# Matching a target minimum direct gap within crystals of 5 elements

The question is which of 10 crystals of 5 elements has a minimum direct gap of 3.520 eV, within 0.070 eV. The minimum direct gap is calculated with PBEsol in VASP, one candidate at a time. Earlier calculations give the mean nearest-neighbour distance for every candidate. The table lists them.

```
candidate	mean nearest-neighbour distance (Å)
BaSrTiPbO6 (F-43m)	2.1594
Li4Hf2SiGeO10 (P-4m2)	1.8344
CaZrTiPbO6 (F-43m)	2.1292
BaCdWMoO8 (I-4)	1.9121
ZrHfTiPb3O9 (P3m1)	2.0760
BaSrZrPbO6 (Pmmm)	2.2539
Li4ZrTiSi2O10 (P4mm)	1.7718
Li4Zn2SiGeO8 (Pm)	1.7994
RbKInAgCl6 (F-43m)	2.7526
Na3Ta2NbB2O12 (Amm2)	1.8243
```

Earlier results cover crystals of 5 elements. Within this group, the minimum direct gap is mostly smaller when the mean nearest-neighbour distance is larger. This trend guides the next choice.

BaSrZrPbO6 is calculated first. It gives 1.981 eV. Too low. The next pick is Na3Ta2NbB2O12, whose mean nearest-neighbour distance is smaller, at 1.8243 Å. It gives 2.411 eV. Since the value is too low, Li4ZrTiSi2O10 follows. Its mean nearest-neighbour distance of 1.7718 Å is smaller. The calculation gives 3.509 eV. The tolerance is met. This crystal is the result of the search.